**A target effective electron mass sought across crystals of space group P2/m that contain chlorine**

This entry documents a search among 13 crystals of space group P2/m that contain chlorine for an effective electron mass of 0.32 mₑ (tolerance 0.04 mₑ), evaluating candidates individually with PBE+D3(BJ) in VASP. Each candidate's minimum direct gap has already been calculated. The values are given in the table below.

\begin{tabular}{lr}
\hline
candidate & minimum direct gap (eV) \\
\hline
CaCdCl4 & 3.761 \\
CaZnCl4 & 3.801 \\
CaMgCd2Cl8 & 3.818 \\
Sc2PBrCl2 & 1.460 \\
Mg2Br3Cl & 4.606 \\
ZrTiN2Cl2 & 1.625 \\
AlCuCl4 & 1.874 \\
ZnCdCl4 & 3.696 \\
Lu2PBrCl2 & 1.969 \\
GaCuCl4 & 0.739 \\
CaMgCl4 & 4.977 \\
MgCdCl4 & 3.845 \\
Al2PBrCl2 & 1.934 \\
\hline
\end{tabular}

Among crystals of space group P2/m that contain chlorine, a larger minimum direct gap has mostly gone with a smaller effective electron mass in earlier results, and the search uses this as a guide.

The search starts with ZnCdCl4, which gives 0.37 mₑ. As the result exceeds the target, the next candidate should have a larger minimum direct gap. CaZnCl4, with 3.801 eV, yields 0.46 mₑ. Against the guiding tendency, the value for CaZnCl4 is further from the target. The search continues, taking this into account, since the minimum direct gap is not decisive on its own. As the result exceeds the target, the next candidate should have a larger minimum direct gap. MgCdCl4, with 3.845 eV, yields 0.42 mₑ. To bring the result down, a crystal with a larger minimum direct gap is chosen, namely Mg2Br3Cl at 4.606 eV, and it yields 0.31 mₑ. This value lies within the tolerance, which identifies the crystal sought. The search stops after four runs.